I search 9 crystals that contain cadmium for a band gap of 0.617 eV, within 0.040 eV, calculating each candidate in turn with revPBE+D3(BJ) in CP2K 2026.2. The mean atomic mass of all candidates is known beforehand. It is given in the following table.

\begin{tabular}{lrr}
\hline
candidate & structure & mean atomic mass (u) \\
\hline
ZnCd3Hg2Se5S & P3m1 & 102.56 \\
Mg5Cd2O7 & I4/mmm & 32.74 \\
Cd4SeS3 & P-43m & 78.10 \\
Cd2TeSe & R3m & 107.85 \\
Zn4CdSe4S & Imm2 & 72.19 \\
Cd2TeSe & P-4m2 & 107.85 \\
Zn2Cd3SeS4 & R3m & 67.52 \\
Zn3CdF8 & C2/m & 38.38 \\
Cd5TeSe4 & I-4m2 & 100.55 \\
\hline
\end{tabular}

Earlier results for crystals that contain cadmium show that those with a higher mean atomic mass mostly have a smaller value of band gap. I use this to choose the next candidate.

1. For Cd4SeS3, the first candidate, the band gap comes out as 1.065 eV.
2. Above the target. A crystal with a higher mean atomic mass comes next, Cd5TeSe4 with 100.55 u, giving 0.584 eV.

The result lies within the tolerance, so this crystal is the one sought.